# Setting the band gap of La2YTaO7 (Cmmm) by varying the pressure

Calculations with HSE06@PBE in GPAW 26.7.0 are used to find a pressure for La2YTaO7 (Cmmm). At that setting, the band gap should equal 4.813 eV within 0.020 eV. The geometries were not relaxed with the same method. They had been relaxed with PBEsol in advance. Calculations are available only at the following settings: 0, 2.5, 5, 7.5 and 10 GPa.

The first setting is 0 GPa. It gives 4.884 eV.

The value from the first run is too high. That run used the outermost setting, so nothing lies further in that direction. We therefore turn to 2.5 GPa, and obtain 4.814 eV. That value falls within the tolerance, and the search stops here.